### Strain normal to the plane of WMoS4 (P-6m2) as a function of biaxial strain in the (0001) plane

The question addressed here is at which biaxial strain in the (0001) plane the strain normal to the plane of WMoS4 (P-6m2) comes to -0.543 %, allowing a deviation of 0.060 %. Calculations with PBE+D3(BJ), run in GPAW, are used to answer it. The settings available for runs are -2, -1, +1 and +2 %, and each run uses exactly one of them.

A first calculation at +2 % returns -0.662 %. The value so far was too low, and since a crystal that is stretched in a plane usually gets thinner across it, the search moved to -1 %, which gave 0.332 %. The target now lies between the results at -1 % and +2 %, so the next run is at +1 %, between the two, and gives -0.348 %. No setting met the tolerance. +1 % and +2 % are neighbouring settings whose results lie on either side of the target of -0.543 %, but neither comes close enough. The closer of the two is +2 %, with -0.662 %, and a straight line between the two results reaches the target at about +1.6 %.

All of the runs discussed so far are collected in the following table, in the order in which they were made.

```
strain (%)  normal strain (%)
2                      -0.662
-1                      0.332
1                      -0.348
```